# Looking through crystals that contain tin for a given maximum zone-centre phonon frequency without LO shift

Among 10 crystals that contain tin, one is sought whose maximum zone-centre phonon frequency without LO shift is 298.6 cm⁻¹ within 30.0 cm⁻¹. Calculations with r2SCAN in the unnamed code are run on one candidate after another. We have the mean nearest-neighbour distance for all candidates from earlier calculations. They are listed here.

<table>
<tr><th>candidate</th><th>mean nearest-neighbour distance (Å)</th></tr>
<tr><td>Si4SnC5 (I-4)</td><td>1.9127</td></tr>
<tr><td>Zn2Sn (antifluorite)</td><td>2.7517</td></tr>
<tr><td>HfSi2SnO8 (Cmmm)</td><td>1.8374</td></tr>
<tr><td>Sc2GeSnO7 (Cm)</td><td>1.8728</td></tr>
<tr><td>Si3Ge6SnPb2 (P31m)</td><td>2.5162</td></tr>
<tr><td>ZnCdSn2O4 (P4/mmm)</td><td>2.3846</td></tr>
<tr><td>AgPd2Sn (P4/mmm)</td><td>2.8022</td></tr>
<tr><td>Ca2TiSnO6 (Pmm2)</td><td>2.0160</td></tr>
<tr><td>Sn2SeS3 (R-3m)</td><td>2.6038</td></tr>
<tr><td>CdSnS2 (P4/mmm)</td><td>2.8092</td></tr>
</table>

For crystals that contain tin, the mean nearest-neighbour distance and the maximum zone-centre phonon frequency without LO shift have mostly moved in opposite directions in earlier results. So we pick candidates with that in mind.

The search opens with Si3Ge6SnPb2, whose maximum zone-centre phonon frequency without LO shift is 347.1 cm⁻¹.

That is too high, so next is a crystal with a larger mean nearest-neighbour distance. This is Sn2SeS3, at 2.6038 Å, and it gives 311.6 cm⁻¹.

This crystal meets the target, and we stop.